**Selecting crystals of space group I4/mmm that contain oxygen by minimum direct gap**

This entry seeks, among 8 crystals of space group I4/mmm that contain oxygen, one with a minimum direct gap of 2.084 eV, within 0.060 eV. The minimum direct gap is calculated for one candidate at a time with PBEsol in ABINIT.

From earlier calculations, the mean nearest-neighbour distance of every candidate is already known:

\begin{tabular}{lr}
\hline
candidate & mean nearest-neighbour distance (Å) \\
\hline
Rb2K2Br2O & 2.86 \\
Rb2Li2Br2O & 2.56 \\
Mg3ZnO4 & 2.10 \\
SrO2 & 1.84 \\
BaO2 & 1.87 \\
CaO2 & 1.80 \\
Bi2SeO2 & 2.51 \\
Y2SeO2 & 2.41 \\
\hline
\end{tabular}

In earlier results for crystals of space group I4/mmm that contain oxygen, crystals whose mean nearest-neighbour distance is larger mostly had a smaller minimum direct gap. The search follows this rule within the family. The search opens with Mg3ZnO4, whose minimum direct gap comes out as 3.655 eV. With the result too high, Rb2K2Br2O is chosen for its larger mean nearest-neighbour distance of 2.86 Å. It returns 0.965 eV. From a linear estimate the target lies near a mean nearest-neighbour distance of 2.54 Å. Among the candidates left, Rb2Li2Br2O at 2.56 Å is closest. It returns 2.103 eV. That value meets the target of 2.084 eV, so this crystal is the one looked for.